We ask at which pressure the lattice parameter a of SiO2 (C2) reaches 7.5237 Å within 0.0500 Å, and answer this with PET-OMat-S+D3(BJ) calculations in UPET. We compute this quantity only at 0, 2.5, 5 and 10 GPa.

Starting at 0 GPa, we obtain a value of 7.6232 Å. So far the value is too high. The known trend that pressure usually shortens the lattice parameters points toward 5 GPa, and the run there produces 7.2630 Å. A linear estimate from the last two runs puts the target near 1.4 GPa, so we run at 2.5 GPa, the closest available setting, and obtain 7.4942 Å. This result lies within the tolerance, and the search ends.